**Search among crystals that contain lead for a target effective electron mass**

This section describes a search among 10 crystals that contain lead for an effective electron mass of 0.238 mₑ, with a tolerance of 0.030 mₑ. Calculations are performed with rSCAN in VASP, one candidate at a time.

The following table lists the band gap of every candidate, as known from earlier calculations.

| candidate | structure | band gap (eV) |
|---|---|---|
| CaTi2PbO6 | P4/mmm | 2.31 |
| BaHf2PbO6 | Amm2 | 4.22 |
| MgPbP2 | I-42d | 0.74 |
| CsPbBrCl2 | P4/mmm | 2.07 |
| ZrSnPb2O6 | Fm-3m | 3.03 |
| TlPbI3 | cubic perovskite | 1.58 |
| ZrHfPb2Se6 | Cm | 1.09 |
| CdPbS2 | P3m1 | 1.44 |
| Ca2Pb2BiSbS | I4mm | 0.86 |
| HfTiPb2O6 | R3m | 2.88 |

In earlier results for crystals that contain lead, the effective electron mass is mostly larger when the band gap is larger. The selection of candidates is based on this.

The first candidate is ZrHfPb2Se6, for which an effective electron mass of 0.573 mₑ is obtained.

A smaller band gap is sought in the next candidate because the last result lies above the target. This leads to MgPbP2, with 0.74 eV, which gives 0.097 mₑ.

A linear estimate from the last two results places the target near a band gap of 0.84 eV. The closest remaining candidate is Ca2Pb2BiSbS, at 0.86 eV, which yields 0.258 mₑ.

The search ends here, since this crystal reaches the target of 0.238 mₑ within the tolerance after three runs.